**Finding the biaxial strain in the (100) plane that gives NiPt2IrSi4 (Pm) the wanted volume per atom**

For NiPt2IrSi4 (Pm), we search for the biaxial strain in the (100) plane that gives a volume per atom of 14.614 Å³ within 0.020 Å³, calculating each setting with MACE-MPA-0 in MACE 0.3.16. Keep in mind that calculations are available only at -0.75, 0, +0.75 and +1.5 %, so the answer has to be one of these settings.

A first run at +0.75 % gives 14.482 Å³. So far the result is too low. Recall that stretching a crystal usually gives it more volume. Following that, we try +1.5 % next and obtain 14.622 Å³. That is close enough to the target of 14.614 Å³, and the search ends after two runs.